We looked for the pressure that brings the lattice parameter a of Ti3Sn (P6_3/mmc) to 5.7477 Å (tolerance 0.0080 Å), calculating with PBEsol in VASP. The settings open to us are limited to 0, 3, 6, 9 and 12 GPa.

The first run, at 12 GPa, gives 5.6749 Å. Pressure usually shortens the lattice parameters, as is well established. With the value too low, the search moves to 9 GPa and obtains 5.7109 Å. Drawing a straight line through the last two results suggests about 5.9 GPa. The nearest setting we can use is 6 GPa, giving 5.7486 Å. Close enough to 5.7477 Å, so the search is complete.